### Picking one of the crystals that contain titanium by its transverse speed of sound

The task is to find, among 11 crystals that contain titanium, a crystal whose transverse speed of sound is 2.319 km/s within 0.100 km/s. The calculations use PET-OMat-S in UPET 0.3.1. They are done one candidate at a time.

The following table lists the mean nearest-neighbour distance of the candidates. All values come from earlier calculations.

```
candidate   structure  mean nearest-neighbour distance (Å)
Sc3TiN4         Pm-3m                               2.2215
LaEuTi2O6      P4/mmm                               2.1314
TiNbO4         I4_1md                               1.9952
TiMo2SnS8        C2/m                               2.4354
Ti8CN7           Cmmm                               2.1221
Ti2GaRh          Pmmm                               2.7384
ZrTi2Mo2N5       C2/m                               2.0863
TiTaMo2        P4/mmm                               2.7673
HfTi3C4          C2/m                               2.1739
HfTi2C2N         I4mm                               2.1306
TiTaAlCo         Pmmm                               2.6987
```

We know something from earlier results. In crystals that contain titanium, the transverse speed of sound is mostly lower when the mean nearest-neighbour distance is larger. The search uses this.

We start with TiMo2SnS8. The result is 2.500 km/s.

The last result is too high. So the next candidate has a larger mean nearest-neighbour distance: Ti2GaRh, at 2.7384 Å. It gives 2.241 km/s.

The target was 2.319 km/s. This crystal meets it, so the search stops here.